The aim was to find the strain along [0001] under uniaxial stress at which the density of GaN (wurtzite) came to 5.928 g/cm³, within 0.007 g/cm³. The runs used PET-OMat-S in UPET. Only a fixed set of settings was available for the simulations: -1.6, -0.8, 0, +0.8 and +1.6 %.

Starting at 0 %, the calculation returned 5.915 g/cm³. With the current value too low, the search drew on a basic fact: stretching a crystal usually lowers its density. Following it, the next run was made at -0.8 % and gave 5.948 g/cm³. Neither of the two neighbouring settings, -0.8 % and 0 %, gave a result within the tolerance, even though 5.928 g/cm³ lay between their values. The best of them was 0 %, with 5.915 g/cm³. A straight line between the two results met the target at roughly -0.32 %.